The task is to find, among 11 crystals that contain gallium, a crystal with a volume per atom of 25.45 Å³, within 0.70 Å³. Each candidate is calculated in turn with r2SCAN+rVV10 in VASP. We already have the mean atomic mass for all candidates, as listed below.

| candidate | structure | mean atomic mass (u) |
|---|---|---|
| Ga3InSb3As | P3m1 | 95.52 |
| GaBN2 | Amm2 | 27.14 |
| GaTe | P-6m2 | 98.66 |
| Ga2In2AsP3 | Pm | 67.12 |
| Ga2Ge2Se5 | P-3m1 | 75.51 |
| Al3GaB2N6 | Cm | 21.36 |
| GaN | Fmm2 | 41.87 |
| AlGaIn2As4 | P-42m | 78.25 |
| GaBN2 | P-62m | 27.14 |
| GaB5AsN5 | P3m1 | 22.39 |
| GaAuIN | R3m | 101.90 |

We let earlier results for crystals that contain gallium guide the choice. In those, the ones with a higher mean atomic mass mostly have a larger volume per atom. First up is Al3GaB2N6. Its volume per atom is 10.99 Å³. Since the result is below the target, we pick a crystal with a higher mean atomic mass, namely AlGaIn2As4 (78.25 u). It gives 25.27 Å³. This crystal is the one we were looking for, and the search stops here.